### Screening crystals of space group R3m by formation energy

Target: a formation energy of -0.4763 eV/atom, within 0.0200 eV/atom. Candidates: 9 crystals of space group R3m. Method: WC in SIESTA 5.4.2, one candidate per run. Earlier calculations give the volume per atom of each candidate:

| candidate | volume per atom (Å³) |
|---|---|
| In2AsP | 27.3 |
| AlIn3Sb4 | 33.7 |
| TiGe2N4 | 10.6 |
| ZnPbSeS | 26.8 |
| AlIn3As4 | 27.2 |
| AlIn3P4 | 24.4 |
| Zr2Nb2VN5 | 10.7 |
| RbO3F | 19.4 |
| AlIn3N4 | 14.4 |

The choice draws on earlier results for crystals of space group R3m: there, a larger volume per atom usually comes with a higher formation energy.

The search starts with AlIn3Sb4, which gives -0.0706 eV/atom. Since the result lies above the target, ZnPbSeS comes next, with a smaller volume per atom of 26.8 Å³. Its value is -0.4878 eV/atom. The search ends here. This crystal meets the target of -0.4763 eV/atom.